## Density of TiNbCrN3 (P3m1) as a function of biaxial strain in the (10-10) plane

Task: find the biaxial strain in the (10-10) plane that brings the density of TiNbCrN3 (P3m1) to 6.863 g/cm³ (tolerance 0.010 g/cm³). Method: PBEsol, program: Quantum ESPRESSO. Runs can be carried out at 0, +0.75, +1.5 and +2.25 % and at no other setting.

The search begins at +2.25 %, where the value is 6.708 g/cm³. With the value too low, the next setting is chosen on the side indicated by physics: stretching a crystal usually lowers its density. This gives +0.75 %, with the result 6.835 g/cm³.

Right direction, too short a step. The next run, at 0 %, gives 6.898 g/cm³. No setting meets the tolerance. The target 6.863 g/cm³ lies between the results for 0 % and +0.75 %, which are neighbours, but neither result is close enough. The closest is +0.75 %, with 6.835 g/cm³. A straight line between the two results reaches the target at about +0.42 %.